Dependence of the maximum atomic spin moment of BaMnAsP (I4/mmm) on pressure

The question is which pressure brings the maximum atomic spin moment of BaMnAsP (I4/mmm) to 2.99 μB, within 0.01 μB. It is answered by PBEsol calculations carried out with SIESTA. Runs are available at 0, 0.5, 1 and 2 GPa and at no intermediate or further settings.

A first run at 0 GPa results in 3.03 μB. The first run used a setting at one end of the available range, and the result was too high. Only settings on one side are therefore left, and 1 GPa was run next. It gave 2.94 μB. A linear estimate based on the last two runs gives 0.44 GPa. This is rounded to the nearest available setting, 0.5 GPa, which gives 2.99 μB. This is within the tolerance, so the search ends after three runs.